We look among 8 crystals that contain arsenic for one with a Fermi velocity of 10.09 ×10⁵ m/s, within 0.10 ×10⁵ m/s. The candidates are calculated one after the other with PW91, using GPAW 26.7.0. The calculations use structures that had previously been relaxed with PBE. The candidates, with their known mean atomic mass, are listed in the following table.

| candidate | mean atomic mass (u) |
|---|---|
| PtAs2 (CdI2 type) | 114.97 |
| AlFeAsN (P3m1) | 42.94 |
| AlGaAsN (R3m) | 46.41 |
| ScAlAs2 (R-3m) | 55.45 |
| InBSbAs (Pmm2) | 80.58 |
| TaNbAsP (Imm2) | 94.94 |
| MgRuAs2 (R3m) | 68.80 |
| Cd2AsCl (R-3m) | 83.80 |

Among crystals that contain arsenic, a higher mean atomic mass has mostly gone together with a higher Fermi velocity in earlier results, and this is used to choose among the candidates.

The first candidate is AlFeAsN, whose Fermi velocity comes out as 2.94 ×10⁵ m/s. As the result lies below the target, the next choice is PtAs2, with a higher mean atomic mass of 114.97 u. It gives 10.14 ×10⁵ m/s. Since this agrees with 10.09 ×10⁵ m/s, the crystal sought has been found, after two runs.